## Searching crystals of space group P3m1 for a wanted elastic constant C11

Here we search among crystals. There are 12 crystals of space group P3m1 to choose from. We want an elastic constant C11 of 301.20 GPa (within 10.00 GPa). Each calculation uses UPET 0.3.1 with PET-OMat-S and covers one candidate. The table below lists the volume per atom for each candidate. These values come from earlier calculations.

<table>
<tr><th>candidate</th><th>volume per atom (Å³)</th></tr>
<tr><td>ZrHf2B2C</td><td>13.7</td></tr>
<tr><td>Al3CoRh4</td><td>13.8</td></tr>
<tr><td>ZnHgSe2</td><td>27.1</td></tr>
<tr><td>Mg2HgTe2S</td><td>31.2</td></tr>
<tr><td>AlIn5P6</td><td>25.4</td></tr>
<tr><td>InB2N3</td><td>8.9</td></tr>
<tr><td>ZrTiNbN3</td><td>10.9</td></tr>
<tr><td>HfWCN</td><td>11.3</td></tr>
<tr><td>SnPbSbN</td><td>24.4</td></tr>
<tr><td>NiCuSbAs</td><td>17.1</td></tr>
<tr><td>Sc2AsN</td><td>20.3</td></tr>
<tr><td>Zn2HgSeS2</td><td>23.5</td></tr>
</table>

Here a rule from crystals of space group P3m1 helps. As the volume per atom goes up, the elastic constant C11 mostly goes down in these crystals. We choose accordingly.

1. We start with Mg2HgTe2S. The result is 60.55 GPa.
2. To bring the value up, the next candidate has a smaller volume per atom: Sc2AsN (20.3 Å³). The result is 91.38 GPa.
3. With the result below the target, the search moved to ZrTiNbN3, whose volume per atom is smaller at 10.9 Å³, and obtained 410.90 GPa.
4. Fit a straight line to the last two points. The target falls at a volume per atom of roughly 14.1 Å³. We pick Al3CoRh4 (13.8 Å³), the nearest one left. We get 287.84 GPa.
5. A linear estimate from the last two results points to a volume per atom near 13.5 Å³. The closest remaining candidate is ZrHf2B2C, with 13.7 Å³. Its result is 306.33 GPa.

So this is the crystal that matches the target of 301.20 GPa. The search ends.